The aim of this part of the work was to locate the pressure for which the lattice parameter a of HfAl2PbO6 (I-42m) equals 5.12 Å within a tolerance of 0.01 Å. The calculations were carried out with PBEsol in GPAW. Since runs are possible only at 0, 5, 10 and 20 GPa, the answer is restricted to these values.

The first calculation, at 0 GPa, gives 5.22 Å. It is known that pressure usually shortens the lattice parameters. As the current result was too high, this pointed to 10 GPa as the next setting, and the run there gave 5.12 Å. At 10 GPa, the value of 5.12 Å meets the target of 5.12 Å, after two runs in total.